# Finding a target maximum zone-centre phonon frequency without LO shift among crystals of space group I4/mmm

Which of 14 crystals of space group I4/mmm has a maximum zone-centre phonon frequency without LO shift of 685.8 cm⁻¹, within 20.0 cm⁻¹? The maximum zone-centre phonon frequency without LO shift is calculated for one candidate at a time with MACE-MPA-0 in MACE. The mean nearest-neighbour distances of the candidates come from earlier calculations. They are as follows.

| candidate | mean nearest-neighbour distance (Å) |
|---|---|
| InAuSn | 2.89 |
| CuPt2 | 2.68 |
| ZnCd2N2 | 2.08 |
| Ta2NbC3 | 2.23 |
| Ca4Bi2O | 2.74 |
| SrMnSi2 | 2.62 |
| NiAuSn | 2.69 |
| Rb5Sr2As3 | 3.47 |
| Ti4NbN5 | 2.09 |
| Nb3Ni4 | 2.59 |
| BaReBiSb | 3.03 |
| Ca2SiO4 | 1.96 |
| Hf2MoSi6 | 2.62 |
| CuPd2 | 2.64 |

Among crystals of space group I4/mmm, those with a larger mean nearest-neighbour distance mostly have a lower maximum zone-centre phonon frequency without LO shift. The search uses this as a guide.

The search starts with CuPd2. The result is 201.3 cm⁻¹.

This is too low. A crystal with a smaller mean nearest-neighbour distance is next: Ca2SiO4, with 1.96 Å. It gives 688.4 cm⁻¹.

This crystal is the one sought. The search ends.